The question is at which share of Pt replaced by Cu the volume per atom of CoPtO2 (R-3m) reaches 9.634 Å³, within 0.020 Å³. This can be answered with calculations using PET-OMAD-S in UPET 0.3.1. Runs can be set up at 0, 25, 50, 75 and 100 %, but not at any setting other than these.

Starting at 50 %, the calculation gives 9.823 Å³.

Since the result is too high and a single run cannot tell the direction, I checked 75 % as well. The result there is 9.733 Å³.

The change was in the right direction, only too small. Continuing to 100 % gives 9.631 Å³.

This result is close enough to 9.634 Å³, and the search ends after three runs.

For reference, interpolation between the runs puts exactly 9.634 Å³ at about 99.3 %.